The task is to find the biaxial strain in its plane at which CdI2 (single layer) has a mean nearest-neighbour distance of 2.986 Å, within 0.001 Å, using PBEsol in GPAW. The choice is limited to 0, +0.75, +1.5 and +2.25 %, since runs are possible only there.

The first result, at 0 %, is 2.972 Å.

So far the result is too low, and stretching a crystal usually moves its atoms apart. The search therefore continues with +1.5 %, giving 2.986 Å.

That is close enough to 2.986 Å. The search needed two runs in all.